## Tuning the minimum direct gap of Al2InSb3 (P3m1) through the strain along [0001] under uniaxial stress

To find where the minimum direct gap of Al2InSb3 (P3m1) equals 0.43 eV within 0.01 eV, we vary the strain along [0001] under uniaxial stress and calculate each setting with LDA in ABINIT. The calculations start from structures relaxed with PBEsol. We compute this quantity only at -0.5, 0, +0.5 and +1 %.

A first calculation at 0 % gives 0.51 eV. This lies above the target, and one point cannot show how the value changes, so a second run follows at +0.5 %. It gives 0.47 eV. Drawing a straight line through the two latest results places the target at about +1.00 %. At the nearest setting, +1 %, we find 0.43 eV. With this value inside the tolerance around the target of 0.43 eV, the search concludes.

We summarize all of these runs below, in the order in which they were made.

| strain (%) | minimum direct gap (eV) |
|---|---|
| 0 | 0.51 |
| 0.5 | 0.47 |
| 1 | 0.43 |